Using GPAW and PBE, we search for the share of Sb replaced by As at which AlGa4Sb5 (Imm2) reaches a lattice parameter b of 20.736 Å within 0.080 Å. Calculations are available only at the following settings: 0, 40, 60, 80 and 100 %.

To start, we try 0 %, which gives 21.959 Å. Our first choice was an extreme setting, and it produced a value that is too high. Only one side of the range is left to search. Running 40 % gives 21.297 Å.

From a linear estimate based on the last two results, the target lies near 74 %. At 80 %, the closest setting, the result is 20.685 Å. We have reached the target of 20.736 Å within the tolerance, so we stop.